**Finding the biaxial strain in the (0001) plane that gives BiTe (P-3m1) the density I want**

The question is at which biaxial strain in the (0001) plane the density of BiTe (P-3m1) reaches 8.459 g/cm³, within 0.006 g/cm³, and PBE+D3(BJ) calculations in GPAW are used to find it. Only -1.5, -1, -0.5 and 0 % are available as settings for the runs.

The first run, at 0 %, gives 8.343 g/cm³. Because stretching a crystal usually lowers its density, a result that is too low points toward -1 %. Running that setting gives 8.417 g/cm³. Following a linear estimate based on the last two runs, the target lies near -1.57 %. The nearest available choice, -1.5 %, gives 8.456 g/cm³. The result is within the tolerance, which ends the search after three runs.